Which of 13 crystals of space group C2 reaches a formation energy of -0.97 eV/atom? A deviation of up to 0.10 eV/atom is accepted. The candidates are calculated one after the other, using MACE-MPA-0 in MACE.

Known values of the volume per atom from earlier calculations are listed for all candidates.

<table>
<tr><th>candidate</th><th>volume per atom (Å³)</th></tr>
<tr><td>Mg2SiSnAs4</td><td>26.114</td></tr>
<tr><td>ScInSi2O7</td><td>12.188</td></tr>
<tr><td>ZnAl2P2I2</td><td>29.602</td></tr>
<tr><td>MgZn2CdO4</td><td>14.030</td></tr>
<tr><td>CdSi2SnO7</td><td>12.365</td></tr>
<tr><td>Al5BO</td><td>17.574</td></tr>
<tr><td>Sn3Se2O4</td><td>24.873</td></tr>
<tr><td>Lu2TaNbO8</td><td>12.075</td></tr>
<tr><td>Ge2CO6</td><td>11.737</td></tr>
<tr><td>CdSi2GeO7</td><td>11.277</td></tr>
<tr><td>LaB3O6</td><td>12.290</td></tr>
<tr><td>CdSi2PbO7</td><td>13.102</td></tr>
<tr><td>Na4TiSnO6</td><td>12.050</td></tr>
</table>

Among crystals of space group C2, a larger volume per atom mostly goes with a higher formation energy. Earlier results show this. The search uses it as a guide.

The first candidate is Lu2TaNbO8. Its formation energy comes out as -3.38 eV/atom. The value lies below the target. So the next candidate should have a larger volume per atom. Mg2SiSnAs4 is chosen, at 26.114 Å³. Its result is -0.30 eV/atom. A straight line through the last two results puts the target at a volume per atom of about 23.060 Å³. Among those left, Sn3Se2O4 comes nearest, at 24.873 Å³. It gives -1.01 eV/atom. This crystal matches the target of -0.97 eV/atom. The search is complete after three runs.